Solving for the strain along [100] under uniaxial stress at which BeO (P4_2/mnm) reaches a target maximum zone-centre phonon frequency without LO shift

The strain along [100] under uniaxial stress is varied for BeO (P4_2/mnm). The aim is a maximum zone-centre phonon frequency without LO shift of 996.1 cm⁻¹, with a tolerance of 0.6 cm⁻¹. The unnamed code computes each run with r2SCAN. Only the following settings can be computed: 0, +1.5, +3 and +4.5 %.

A run at +1.5 % comes first. It returns 993.0 cm⁻¹. The value lies below the target. The direction is not yet known. So we try +3 %, which gives 989.3 cm⁻¹.

Draw a straight line through the last two points. It meets the target near +0.2 %. At 0 %, the closest setting, we get 996.3 cm⁻¹. Target reached: at 0 %, the value is 996.3 cm⁻¹. The search needed three runs.